Dependence of the band gap of Si3N4 (P31c) on biaxial strain in the (0001) plane

We sought the biaxial strain in the (0001) plane at which the band gap of Si3N4 (P31c) reaches 4.62 eV within 0.02 eV, using PBE calculations in VASP. Calculations are available only at the following settings: -1, -0.5, 0, +0.5 and +1 %.

At 0 %, the calculation gives 4.66 eV.

This lies above the target. A second run at -1 %, needed to determine the direction of change, yields 4.85 eV.

The previous change moved the value away from the target. A run on the opposite side, at +1 %, yields 4.47 eV.

Because the target lies between the values at 0 % and +1 %, an intermediate setting, +0.5 %, was tried. It gives 4.56 eV.

Neither 0 % nor +0.5 %, although adjacent and bracketing the target of 4.62 eV, yields a result within the tolerance. The closest is obtained with 0 %, at 4.66 eV. A linear estimate between the two results gives about +0.20 % for the point at which the target would be met.